## Finding the share of Cd replaced by Ca that gives ZnCd3O4 (P-43m) the wanted mean nearest-neighbour distance

For ZnCd3O4 (P-43m), I look for the share of Cd replaced by Ca that brings the mean nearest-neighbour distance to 2.0946 Å, with a tolerance of 0.0030 Å. Each run is a MACE-MPA-0 calculation in MACE 0.3.16. For this question, I am limited to 0, 33.3, 66.7 and 100 %.

At 66.7 % the calculation gives 2.1251 Å.

That is too high, and a single run does not tell me which way to go, so I make a second run at 100 %. It gives 2.1482 Å.

A linear estimate based on the last two runs gives about 23 %. Since 33.3 % is the nearest setting available, I run it and find 2.1071 Å.

A straight line through the last two runs reaches the target at about 13 %. The nearest setting available is 0 %, which gives 2.0929 Å.

With this I have reached 2.0946 Å within the tolerance, after four runs in all.